# Shear strain between [1-100] and [11-20] needed for a chosen mean nearest-neighbour distance in Al5Cu2Ag5 (P3m1)

We looked for the shear strain between [1-100] and [11-20] at which the mean nearest-neighbour distance of Al5Cu2Ag5 (P3m1) comes to 2.759 Å, allowing a tolerance of 0.001 Å. Each run used optB88-vdW in SIESTA. Bear in mind that we can only look at 0, +1.5, +3 and +4.5 %, since those are the settings for which runs can be done here.

The first run, at +4.5 %, gives 2.735 Å. The first run sat at one end of the available settings and its value came out too low. That leaves only the settings on one side, so the next run uses +3 %, which gives 2.743 Å. A straight line through the last two runs reaches the target at about 0.0 %. The nearest available setting is 0 %, which gives 2.759 Å. This is within the tolerance of the target, so the search stops here after three runs.